# Biaxial strain in the (001) plane as a route to a target mean nearest-neighbour distance in Mg4Te3S (Cm)

Calculations with HSE06 in the unnamed code are used to find the biaxial strain in the (001) plane at which Mg4Te3S (Cm) has a mean nearest-neighbour distance of 2.635 Å. A deviation of up to 0.001 Å is accepted. Runs can only be done at -1.5, -0.75, 0, +0.75 and +1.5 %.

The first run, at 0 %, gives 2.629 Å. So far the result is too low. It is known that stretching a crystal usually moves its atoms apart. This points to +0.75 % as the next setting, which gives 2.635 Å. This is within the tolerance. The search is complete.